**Screening crystals that contain selenium for a target band gap**

The task is to find, among 10 crystals that contain selenium, a crystal with a band gap of 2.26 eV to within 0.03 eV. Each candidate is calculated in turn with PBE0@PBE in GPAW 26.7.0. All structures had previously been relaxed with r2SCAN+D3(BJ), a different method from the one used for the properties. The table below gives the known mean atomic mass of each candidate.

| candidate | structure | mean atomic mass (u) |
|---|---|---|
| Al2TeSe | P3m1 | 65.13 |
| Sn3Se5S | P31m | 87.01 |
| H2SeO3 | P1 | 21.50 |
| Zr2Hf3SeS9 | Cm | 72.36 |
| HgSe | P3_221 | 139.78 |
| GaInSe2 | P3m1 | 85.62 |
| HfSn2SeS5 | P3m1 | 72.80 |
| Hf2Se3S | Pm | 104.33 |
| In2TeSe | R3m | 109.05 |
| Ga2In2TeSe3 | P3m1 | 91.70 |

Among crystals that contain selenium, a higher mean atomic mass has mostly gone with a smaller band gap in earlier results, which helped direct the search.

1. For the first candidate, Hf2Se3S, the calculation gives 1.96 eV.
2. To raise the result, we choose a crystal with a lower mean atomic mass, Ga2In2TeSe3 at 91.70 u, which gives 1.53 eV.
3. The result for Ga2In2TeSe3 runs against the rule of thumb and away from the target, indicating that the mean atomic mass does not fully determine it. The search proceeds. With the result too low, the search moves to HfSn2SeS5, whose mean atomic mass of 72.80 u is lower, and obtains 2.27 eV.

Its value matches the target of 2.26 eV within the tolerance, so this crystal is the one the search was looking for.